## Pressure as a means of setting the mean nearest-neighbour distance of CoCu2Ag (P4/mmm)

The aim is to find the pressure at which CoCu2Ag (P4/mmm) has a mean nearest-neighbour distance of 2.5620 Å, to within 0.0020 Å. Calculations were carried out with PBE in VASP. Calculations are available only at 0, 2.5, 5 and 7.5 GPa.

At 7.5 GPa, the initial calculation yields 2.5228 Å. So far the value is too low. It is known that pressure usually brings the atoms closer together. The search therefore continues with 2.5 GPa, and the result is 2.5477 Å.

According to a straight line through the last two values, the target should be met at roughly −0.4 GPa. The run at 0 GPa, the nearest setting available, gives 2.5620 Å. The result is within the tolerance, so no further runs are needed. The search required three runs in total.